### Dependence of the strain normal to the plane of CdCl2 (R-3m) on the biaxial strain in the (0001) plane

This section determines the biaxial strain in the (0001) plane that brings the strain normal to the plane of CdCl2 (R-3m) to 1.614 %, to within 0.200 %, using LDA as implemented in CP2K. Calculations are available only at the settings -1.5, -0.75, +0.75 and +1.5 %.

The first run, at −0.75 %, gives 0.800 %. It is established that a crystal that is stretched in a plane usually gets thinner across it. Since the value so far is too low, the search moved to −1.5 %, where the calculation gave 1.596 %. Since this value is within the tolerance of the target value, no further runs are needed.